## Selecting from crystals that contain manganese by band gap

Exercise: which of 12 crystals that contain manganese has a band gap of 4.570 eV, within 0.100 eV? The band gap is calculated one candidate at a time with r2SCAN0 in VASP 6.6.1. These calculations start from structures relaxed with PBEsol.

The table lists the known mean atomic mass of every candidate.

| candidate | structure | mean atomic mass (u) |
|---|---|---|
| MnCdTe2 | Cm | 105.64 |
| MnS | Cmc2_1 | 43.50 |
| MnSe | Cmc2_1 | 66.95 |
| MnO | Cmc2_1 | 35.47 |
| MnTe | Cmc2_1 | 91.27 |
| MnZnCd2Te4 | Cm | 106.94 |
| LiMnPO4 | I-4 | 22.41 |
| MnHgS2 | Cm | 79.91 |
| LiMnPO4 | P-42c | 22.41 |
| MnCdS2 | Cm | 57.87 |
| RbMnF3 | cubic perovskite | 39.48 |
| LiMnPO4 | P-42_1m | 22.41 |

Among crystals that contain manganese, a higher mean atomic mass mostly goes with a smaller band gap, according to earlier results. The search uses this rule.

A first calculation, for MnZnCd2Te4, yields a band gap of 2.671 eV.

The result is below target, so a lower mean atomic mass is called for. MnSe has 66.95 u and comes out at 4.626 eV.

The condition is satisfied, and the search is complete after two runs.